# A search of films with (100) faces for a given ionisation energy

Goal: an ionisation energy of 5.916 eV, within 0.100 eV, among 10 films with (100) faces. Candidates are run singly with PBEsol in VASP. The candidates and their mean nearest-neighbour distances, from earlier calculations:

\begin{tabular}{lrrr}
\hline
candidate & crystal structure & film & mean nearest-neighbour distance (Å) \\
\hline
GaInN2(100) & Pmn2\_1 & 5.0 Å & 1.94 \\
Te5Se(100) & C2 & 11.8 Å & 2.74 \\
TiAg4S4(100) & I-42m & 5.9 Å & 2.34 \\
GaAl3N4(100) & Pmn2\_1 & 7.8 Å & 1.85 \\
SrZnAsF(100) & P4/nmm & 8.1 Å & 2.42 \\
SnSiO4(100) & P-42\_1m & 4.5 Å & 1.70 \\
Sn2SeS(100) & Pmn2\_1 & 4.1 Å & 2.66 \\
ZrHfSe4(100) & I-4m2 & 7.9 Å & 2.54 \\
AlGaInAs3(100) & – & 8 Å, As at the surface & 2.48 \\
NbAlO4(100) & C2/m & 17.4 Å & 1.86 \\
\hline
\end{tabular}

Earlier results for films with (100) faces show that those with a larger mean nearest-neighbour distance mostly have a lower ionisation energy. This guides the choice of the next candidate.

Candidate one, Te5Se(100), yields 5.066 eV. AlGaInAs3(100) follows, chosen for its smaller mean nearest-neighbour distance of 2.48 Å. Result: 5.016 eV. The result for AlGaInAs3(100) moved away from the target, against the rule of thumb. Mean nearest-neighbour distance is not the only factor. To raise the value, TiAg4S4(100) (mean nearest-neighbour distance 2.34 Å, so smaller) is tried: 5.862 eV. With this result inside the tolerance, this crystal is the answer. The search ends.